## Matching a wanted band gap within crystals that contain phosphorus

Which of 13 crystals that contain phosphorus has a band gap of 6.14 eV, within 0.20 eV? The band gap is calculated for one candidate at a time with r2SCAN0 in VASP. Before these calculations, the structures had been relaxed with a different method, PBEsol. The mean atomic mass of each candidate is already known and is listed below.

| candidate | structure | mean atomic mass (u) |
|---|---|---|
| AlInAsP | Pmm2 | 62 |
| Li4PCl | R-3m | 16 |
| Al3SbAsP | P3m1 | 51 |
| LiMnPO4 | I-4 | 22 |
| K2ZnCdP2 | P-6m2 | 53 |
| In3AsP2 | P3m1 | 80 |
| B6Sb2AsP3 | Pm | 40 |
| LiMnPO4 | P-42c | 22 |
| Al6Sb2AsP3 | Pm | 48 |
| Al2AsPO8 | I-4 | 24 |
| AlBP2 | P-4m2 | 25 |
| B3SbAsP | P3m1 | 43 |
| AgPO3 | R3m | 37 |

Previous results for crystals that contain phosphorus point to a common trend, in which candidates with a higher mean atomic mass mostly have a smaller band gap. This trend is used to pick the next candidate.

The search begins with AlInAsP, which gives 2.52 eV. Because the value is too low, the search turns to AlBP2, which has a lower mean atomic mass (25 u). The calculation gives 2.15 eV. The calculation for AlBP2 did not follow the rule of thumb and moved away from the target. This means the mean atomic mass does not account for everything, and further candidates are tried. To bring the value up, the next candidate should have a lower mean atomic mass. The choice is LiMnPO4 (I-4), at 22 u, which gives 6.03 eV. With this result inside the tolerance, the crystal is identified, and the workflow stops after three runs.